At which strain along [100] under uniaxial stress does the minimum direct gap of Ta3NbO10 (Amm2) come to 2.735 eV, within a tolerance of 0.005 eV? This is established through calculations with PBEsol using the unnamed code. Only the settings 0, +0.5, +1 and +1.5 % are accessible to calculation.

The search begins at 0 %, where the result is 2.773 eV. At the limit of the range the value obtained was higher than required. The search therefore moves inward to +0.5 %, for which the calculation gives 2.737 eV. The target is thereby reached within the tolerance, and the search closes after two runs.